Which of 12 crystals that contain niobium has a formation energy of -0.3268 eV/atom, within 0.0300 eV/atom? To find out, we calculate the formation energy with PET-OMAD-S in UPET 0.3.1, one candidate at a time. Previous calculations provide a starting point: the mean nearest-neighbour distance of each candidate, shown here.

| candidate | mean nearest-neighbour distance (Å) |
|---|---|
| NbPt (R-3m) | 2.824 |
| TaNb2CN2 (Immm) | 2.159 |
| Nb2AlC (R-3m) | 2.346 |
| NbMo3N4 (C2/m) | 2.147 |
| Ti2Nb2C3N (I4/mmm) | 2.164 |
| Zr2TiNbSi8 (Amm2) | 2.527 |
| Nb2AsP (Cm) | 2.537 |
| Ta3NbC4 (P4/mmm) | 2.208 |
| NbWSi2Ge2 (Amm2) | 2.660 |
| Hf4NbC3N2 (Imm2) | 2.244 |
| TaNbP2 (Pmm2) | 2.515 |
| Nb3AlPtMo3 (R3) | 2.554 |

Past results for crystals that contain niobium point the way, since a larger mean nearest-neighbour distance in these crystals has mostly come with a higher formation energy.

The search begins with Nb2AlC, giving -0.5194 eV/atom. Since the value falls short, we look for a larger mean nearest-neighbour distance and choose TaNbP2, with 2.515 Å. Its result is -1.0674 eV/atom. The result for TaNbP2 moved away from the target, against the rule of thumb, so the mean nearest-neighbour distance is not all that counts. The search goes on. Since the value falls short, we look for a larger mean nearest-neighbour distance and choose NbPt, with 2.824 Å. Its result is -0.3466 eV/atom. That settles it: this crystal is the one we were after.